Which of 16 crystals of space group P3m1 reaches a density of 13.2 g/cm³, within 0.3 g/cm³? To answer this, the density is computed with PBEsol in VASP for one candidate at a time. For all candidates the mean atomic mass is known in advance, as the following table shows.

| candidate | mean atomic mass (u) |
|---|---|
| SrCd2SbP | 93 |
| Mg5CdSe6 | 59 |
| TiTa3N2 | 103 |
| ZnHgS2 | 83 |
| HgPbSe2 | 141 |
| GaSbN2 | 55 |
| InB2As3 | 60 |
| Ga5BAs2N4 | 47 |
| HgSiCS | 68 |
| ZnCdCuO3 | 48 |
| HfSi4GeC6 | 36 |
| CoNiMo | 71 |
| Hf3Al2W3C4 | 99 |
| Mg2ZnCdO4 | 36 |
| Zn8Se3S5 | 58 |
| Zn3CdTe3Se | 96 |

The choice is guided by earlier results for crystals of space group P3m1, where the density is mostly higher when the mean atomic mass is higher. The search starts with Mg5CdSe6, and the calculation gives 3.7 g/cm³. Since the result lies below the target, a crystal with a higher mean atomic mass is taken next: TiTa3N2, at 103 u, which gives 13.2 g/cm³. With this value the crystal meets the requirement, and no further candidates need to be calculated.